Screening crystals of three elements for a crystal with a given maximum zone-centre phonon frequency without LO shift

Which of 12 crystals of three elements has a maximum zone-centre phonon frequency without LO shift of 680 cm⁻¹, within 20 cm⁻¹? We calculate the maximum zone-centre phonon frequency without LO shift one candidate at a time with PBE in CP2K 2026.2. The table below lists the bulk modulus for each candidate, taken from earlier calculations.

| candidate | structure | bulk modulus (GPa) |
|---|---|---|
| Ga3InSb4 | P3m1 | 41.7 |
| HfGeO3 | cubic perovskite | 168.2 |
| CoNi3Sn4 | R3 | 102.0 |
| TiNiGe | half-Heusler | 143.9 |
| InAlSb2 | P-4m2 | 43.2 |
| AuSn2Sb | P-3m1 | 56.1 |
| LiScS2 | R-3m | 55.2 |
| In2AsP | R3m | 53.5 |
| Pb2TeSe | R-3m | 42.5 |
| HfSiC2 | P-4m2 | 173.5 |
| LiInSe | P4/mmm | 24.2 |
| ZrGeO4 | I-4m2 | 159.6 |

Earlier results for crystals of three elements point to a trend. A higher bulk modulus mostly comes with a higher maximum zone-centre phonon frequency without LO shift, so we pick candidates accordingly.

The calculation for Ga3InSb4, our first candidate, gives a maximum zone-centre phonon frequency without LO shift of 230 cm⁻¹.

The result is below the target, which points to a crystal with a higher bulk modulus. For ZrGeO4, with a bulk modulus of 159.6 GPa, the value obtained is 691 cm⁻¹.

The result is close enough to 680 cm⁻¹, so we have found the crystal we were after.